I searched for the biaxial strain in the (001) plane that gave ZnAu (CsCl type) a volume per atom of 15.296 Å³ within 0.008 Å³, calculating each setting with PBEsol in SIESTA. The calculations could only be run at -0.8, 0, +0.8 and +1.6 %.

At 0 %, the first result was 15.254 Å³.

Since stretching a crystal usually gives it more volume and the current value was too low, the next run went to +0.8 %. That run gave 15.300 Å³. With that run inside the tolerance, the search was complete after two runs.